Using r2SCAN in the unnamed plane-wave code, we will calculate the volume per atom of 13 crystals of space group P2_1/m one by one until we find one at 21.25 Å³, allowing a deviation of 0.40 Å³.

To guide the choice, the table below gives the known mean atomic mass for every candidate.

| candidate | mean atomic mass (u) |
|---|---|
| LiSbS2 | 48 |
| HfSnS4 | 71 |
| Ni3Te2 | 86 |
| NaLiSb2Se4 | 74 |
| NiPt3Si4 | 95 |
| SiSn2C | 69 |
| Y2Si2O7 | 31 |
| Sc2Si2O7 | 23 |
| SiSn2N4 | 46 |
| La2Si2O7 | 41 |
| Nb4CN | 66 |
| Mg2CdO3 | 35 |
| ZrHfS4 | 66 |

Here a trend helps: among crystals of space group P2_1/m, a higher mean atomic mass mostly goes with a larger volume per atom, according to earlier results. This guides which candidate to try next.

1. We begin with Sc2Si2O7. Its calculated volume per atom is 11.20 Å³.
2. Because the result is too low, we choose HfSnS4, whose mean atomic mass of 71 u is higher. Its result is 21.28 Å³.

Here we have found the crystal we wanted, after two runs.